Using the unnamed code with PBE+U, we calculate the mean nearest-neighbour distance of 11 crystals that contain oxygen one by one until one comes to 2.16 Å, within 0.02 Å. The known mean atomic mass of all candidates is listed in the following table.

| candidate | mean atomic mass (u) |
|---|---|
| SiGeO4 (F-43m) | 27.5 |
| HfTi2Pb3O9 (P4/mmm) | 69.3 |
| Hf3TiO8 (I-42m) | 59.3 |
| TiSiO4 (Pmma) | 23.3 |
| MgTaVO6 (Amm2) | 39.1 |
| Li2TiWO6 (P4/m) | 34.2 |
| NbRuO4 (Cmmm) | 43.0 |
| Ce3ZrO8 (C2/c) | 53.3 |
| TiSiO4 (P4_122) | 23.3 |
| Li3InCo2O6 (C2/m) | 29.1 |
| YScO3 (cubic perovskite) | 36.4 |

Candidates are chosen using a trend seen in earlier results for crystals that contain oxygen. Those with a higher mean atomic mass mostly show a larger mean nearest-neighbour distance.

The first result, for MgTaVO6, is 1.81 Å. The value is short of the target, so we pick Hf3TiO8, whose mean atomic mass is higher at 59.3 u. The calculation gives 1.99 Å. To raise the value, the next candidate has a higher mean atomic mass. This is HfTi2Pb3O9 at 69.3 u, giving 2.16 Å. This crystal falls within the tolerance and is therefore the match. The search took three runs.